Using VASP and PBEsol, we search for the biaxial strain in the (0001) plane at which BaSrTi2O6 (R3m) reaches a strain normal to the plane of −0.7 % within 0.1 %. Calculations are available only at the following settings: -2, -1, +1 and +2 %.

To start, we try +1 %, which gives −0.4 %. So far the result is too high. We know that a crystal that is stretched in a plane usually gets thinner across it. Following that, the next run uses +2 % and yields −0.7 %. With this result inside the tolerance, the search ends after two runs.